### MgO (rock salt): setting the band gap by shear strain between [001] and [110]

Sought here is the shear strain between [001] and [110] that gives MgO (rock salt) a band gap of 4.594 eV within 0.020 eV. The values come from PBEsol in Quantum ESPRESSO. Runs are possible only at 0, +2.25, +4.5 and +6.75 %.

At 0 %, the first run gives 4.634 eV. Starting from an extreme setting gave a value that was too high. That leaves settings on one side only, and +4.5 % comes next, with a result of 4.445 eV. The target lies between the results at 0 % and +4.5 %, so +2.25 % is next. It gives 4.545 eV. Neither 0 % nor +2.25 % hits the target of 4.594 eV within the tolerance, although the two neighbouring settings bracket it. With 4.634 eV, 0 % comes closest. On a straight line between their results, the target falls at about +1.0 %.